The lattice parameter a of TaVO5 (P2_1/m) as the pressure is varied

At which pressure does the lattice parameter a of TaVO5 (P2_1/m) come to 3.8583 Å, within 0.0060 Å? We answered this with PBEsol calculations in VASP. Only 0, 5, 10 and 20 GPa are available as settings for the runs.

The first run, at 20 GPa, gives 3.7794 Å.

It is known that pressure usually shortens the lattice parameters. The result so far was too low, so the next setting was 5 GPa. This gave 3.8551 Å. This is within the tolerance, and the search ends.